We look for the biaxial strain in the (001) plane that gives SrScIr4 (F-43m) a density of 13.73 g/cm³, to within 0.02 g/cm³. Each run is a SevenNet-l3i5 calculation in SevenNet. For this search, the available settings are 0, +1.5, +3 and +4.5 %. Values in between cannot be calculated.

The search begins at +1.5 %, with a result of 13.64 g/cm³. We know that stretching a crystal usually lowers its density. The current value is too low. This points to 0 % as the next setting. The result is 13.74 g/cm³.

Close enough. The target of 13.73 g/cm³ is reached, and the search ends after two runs. An interpolation between runs suggests exactly 13.73 g/cm³ at roughly +0.15 %.